We search 12 crystals of two elements for one with a band gap of 2.73 eV within 0.10 eV, calculating band gap with r2SCAN+SOC in the unnamed plane-wave code for one candidate at a time. For guidance, the already known mean atomic mass of the candidates is tabulated below.

```
candidate     structure  mean atomic mass (u)
W2B              I4/mcm                   126
LaZn          CsCl type                   102
HgF2           fluorite                    80
K2Se       antifluorite                    52
K2Te       antifluorite                    69
Li2Te      antifluorite                    47
ZrS2          CdI2 type                    52
MoS2              P-3m1                    53
TeO2           P4_12_12                    53
Na2Te      antifluorite                    58
LuN           rock salt                    94
WS2            P6_3/mmc                    83
```

Earlier results for crystals of two elements show that a higher mean atomic mass mostly accompanies a smaller band gap. This trend guides the choice of candidates. For K2Te, the first candidate, the calculated band gap is 2.39 eV. The result is too low. Next is a crystal with a lower mean atomic mass: Na2Te, with 58 u. It gives 2.44 eV. The last value lies below the target. Moving to a lower mean atomic mass, K2Se (52 u) is calculated, and 2.46 eV is obtained. The value falls short of the target. Li2Te, whose mean atomic mass is lower at 47 u, is calculated next. It gives 2.68 eV. As this result lies within tolerance of the target value, this crystal is the one sought.